I looked among 12 crystals of space group Fm-3m for a minimum direct gap of 1.58 eV, within 0.10 eV. The minimum direct gap was calculated for one candidate after another, with PBEsol in PySCF. The structures used here were relaxed beforehand with r2SCAN.

The mean atomic mass of each candidate is already known and is listed below.

```
candidate  mean atomic mass (u)
Ba2HfTiO6                  59.7
Cs2PtBr6                  104.5
Cs2SnCl6                   66.4
Cs2TeBr6                   97.0
Tl2PtCl6                   90.7
Sr2HfPbO6                  65.7
Sr2HfGeO6                  52.2
Cs2PbCl6                   76.2
Rb2PtI6                   125.3
Cs2GeCl6                   61.2
Sr2HfSnO6                  56.8
Cs2SnBr6                   96.0
```

I relied on a trend seen in earlier results for crystals of space group Fm-3m: where the mean atomic mass is higher, the minimum direct gap mostly falls. The first candidate is Cs2SnCl6, and its minimum direct gap comes out as 2.62 eV. Too high, so I looked for a higher mean atomic mass and took Cs2SnBr6 (96.0 u). The result is 1.34 eV. A straight line through the last two results puts the target at a mean atomic mass of about 90.5 u. Of the remaining candidates, Tl2PtCl6 comes nearest, at 90.7 u. It gives 1.52 eV. So this is the crystal that the search was meant to find, reached after three runs.